# Finding a crystal with a given formation energy among crystals that contain tungsten

Here it is shown how one of 11 crystals that contain tungsten can be found with a formation energy within 0.030 eV/atom of -1.083 eV/atom. Each calculation is made with PBE+D3(BJ) in GPAW and covers a single candidate.

Earlier calculations have provided the mean nearest-neighbour distance of all candidates. They are collected in the following table.

| candidate | mean nearest-neighbour distance (Å) |
|---|---|
| Hf3WSe8 (Pmm2) | 2.628 |
| VWTe2S2 (P-6m2) | 2.546 |
| WSeS (P-3m1) | 2.452 |
| NbWSe2S2 (Pm) | 2.474 |
| NbW3SeS7 (P3m1) | 2.431 |
| TaWS4 (C2/m) | 2.423 |
| Nb2ReWS8 (P-6m2) | 2.428 |
| W4As3Te2Br3 (Pm) | 2.602 |
| W2Se3S (P2/m) | 2.469 |
| WSeS (P-6m2) | 2.472 |
| W4Te7Se (Pm) | 2.716 |

For crystals that contain tungsten, the mean nearest-neighbour distance and the formation energy have mostly risen together in earlier results: a larger mean nearest-neighbour distance went with a higher formation energy. The next candidate is chosen on this basis.

A value of -0.754 eV/atom is obtained for WSeS (P-3m1), the first candidate.

This result is too high, so a crystal with a smaller mean nearest-neighbour distance is chosen next: TaWS4, whose mean nearest-neighbour distance is 2.423 Å. It gives -1.065 eV/atom.

Since the result is close enough to the target, -1.083 eV/atom, this crystal is taken as the answer.